## Which strain along [010] under uniaxial stress gives MgSiO3 (C2/m) the wanted volume per atom

Question: which strain along [010] under uniaxial stress brings the volume per atom of MgSiO3 (C2/m) to 10.15 Å³, within 0.01 Å³? Method: PBEsol in SIESTA. Calculations can be run at 0, +0.75, +1.5 and +2.25 % and at no other settings.

The first calculation is done at 0 %. It gives 10.08 Å³. A value that is too low calls for a change of setting. It is known that stretching a crystal usually gives it more volume. This points to +0.75 %. With +0.75 %, the value is 10.12 Å³.

The last two points, joined by a straight line, meet the target at about +1.31 %. The closest setting on offer is +1.5 %. There the value is 10.15 Å³. This is within the tolerance of the target. The search ends.